## Search among crystals that contain gallium for a target effective hole mass

The aim is to find, among 16 crystals that contain gallium, one with an effective hole mass of 0.378 mₑ, within 0.020 mₑ. Candidates are calculated one at a time with r2SCAN in GPAW. Before these calculations, all structures were relaxed with PBE.

Earlier calculations give the band gap for each candidate, as listed below.

| candidate | structure | band gap (eV) |
|---|---|---|
| AlGa7As8 | Cm | 0.762 |
| Al4GaP5 | I-4 | 1.972 |
| AlGaSbAs | Cm | 0.758 |
| AlGa5N6 | Cm | 2.615 |
| Li2AlGaO4 | C222_1 | 4.471 |
| Al2GaB3P3N3 | P31m | 1.331 |
| ZnGa4HgS8 | C2 | 2.065 |
| AlGa2B3P3N3 | P31m | 1.026 |
| Al2GaBAs4 | Pm | 0.701 |
| Al3GaIn2N6 | P31m | 1.867 |
| AlGa5As6 | Cm | 0.838 |
| Al2Ga2Sb3As | Cm | 0.630 |
| ScAlGa2N4 | P3m1 | 2.895 |
| AlGaInN3 | Cc | 2.017 |
| GaAlP2 | P-4m2 | 1.940 |
| AlGaSbP | Cm | 0.851 |

Among crystals that contain gallium, a larger band gap has mostly gone with a larger effective hole mass in earlier results. The search uses this as a guide. Starting with Al3GaIn2N6, the effective hole mass comes out as 0.521 mₑ. AlGa2B3P3N3 follows, as its band gap of 1.026 eV is smaller and the last result was too high. The result is 0.388 mₑ. Here the result falls within the tolerance, identifying this crystal as the one looked for.